The question is at which strain along [110] under uniaxial stress the transverse strain of GaP (zinc blende) reaches -0.21 %, within 0.04 %. Calculations with HSE06 in VASP 6.6.1 answer it. Runs are available only at -2, -1, +1 and +2 %.

A first run is made at -2 %. The result is 0.44 %. The result so far is too high. Since a crystal that is stretched in one direction usually shrinks across it, the next setting is -1 %. It gives 0.22 %.

By a linear estimate from the last two runs, the target lies at about +1.0 %. The next run is at +1 %, the closest setting. It gives -0.21 %. This result, -0.21 % at +1 %, meets the target of -0.21 %. The search needed three runs.